### Which of the crystals that contain silver has the wanted maximum zone-centre phonon frequency without LO shift

Among 12 crystals that contain silver, I look for one with a maximum zone-centre phonon frequency without LO shift of 276.89 cm⁻¹, within 4.00 cm⁻¹, calculating one candidate at a time with EAM in LAMMPS.

Here is the mean nearest-neighbour distance for each candidate, as known from earlier calculations.

| candidate | structure | mean nearest-neighbour distance (Å) |
|---|---|---|
| NiAg | R-3m | 2.7303 |
| NiAgPt2 | R-3m | 2.5926 |
| Fe2NiAg | P3m1 | 2.5730 |
| Co2Ag3 | R-3m | 2.7076 |
| Co4Cu3Ag | I4/mmm | 2.5433 |
| CoCu6Ag | P4/mmm | 2.5579 |
| Ag2W3 | Fmmm | 2.7401 |
| Ag6AuPd | P4/mmm | 2.8539 |
| Ag3W4 | Fmm2 | 2.7458 |
| Co2Cu2Ag | R3m | 2.5522 |
| AgAu3 | Cu3Au type | 2.8749 |
| CuAgPt | half-Heusler | 2.4941 |

Among crystals that contain silver, a larger mean nearest-neighbour distance mostly goes with a lower maximum zone-centre phonon frequency without LO shift, according to earlier results. That guides which candidate I try.

Co2Ag3 goes first, at 230.36 cm⁻¹.

Too low, so I move to a smaller mean nearest-neighbour distance. Co2Cu2Ag has 2.5522 Å and comes out at 274.09 cm⁻¹.

It falls within the tolerance, so this crystal is the one, found after two runs.